ZrHf3Se3S5 (Pm): density against strain along [100] under uniaxial stress

This run series determines the strain along [100] under uniaxial stress at which the density of ZrHf3Se3S5 (Pm) reaches 6.10 g/cm³, within 0.01 g/cm³. Each run is a PBE+D3(BJ) calculation in VASP 6.6.1. Calculations are restricted to the settings 0, +1.5, +3 and +4.5 %.

Run one uses +3 %. It yields 6.15 g/cm³. The current value is too high. It is known that stretching a crystal usually lowers its density. The search therefore moves to +4.5 %, which gives 6.09 g/cm³. The result matches the target of 6.10 g/cm³ within the tolerance. No further runs are needed. An interpolation between the runs puts the exact value of 6.10 g/cm³ at about +4.25 %.